The task: find the strain along [111] under uniaxial stress at which Ga4Sb3P (P-43m) has a density of 5.29 g/cm³, give or take 0.01 g/cm³. Calculations with r2SCAN, run in the unnamed plane-wave code, will answer it. For this question, the allowed settings are -4.5, -3, -1.5 and 0 %. A run at any other setting is not possible.

Our first try is at -4.5 %, and it gives 5.44 g/cm³. So far the value is too high. Since stretching a crystal usually lowers its density, the next setting should lie on the side this points to, so we try -3 %. It gives 5.39 g/cm³. Next, we draw a straight line through the last two points. It meets the target near 0.0 %, so we run at 0 %, the closest setting, and get 5.29 g/cm³. Since this lies within the tolerance, no further runs are needed.